In this section, the biaxial strain in the (100) plane was sought at which the mean nearest-neighbour distance of In2AsP (Pm) reached 2.573 Å to within 0.001 Å. The runs were made with PBEsol in VASP. Only the settings 0, +0.5, +1 and +1.5 % were open to calculation.

The value obtained in the first run, at +1 %, was 2.578 Å. The value obtained so far was too high. Since stretching a crystal usually moves its atoms apart, the next run used 0 %, which gave 2.569 Å. A straight line through the two most recent runs met the target at roughly +0.44 %. Since +0.5 % was the nearest available setting, it was taken next. It gave 2.573 Å. The result was therefore close enough to the target of 2.573 Å, and no further runs were made.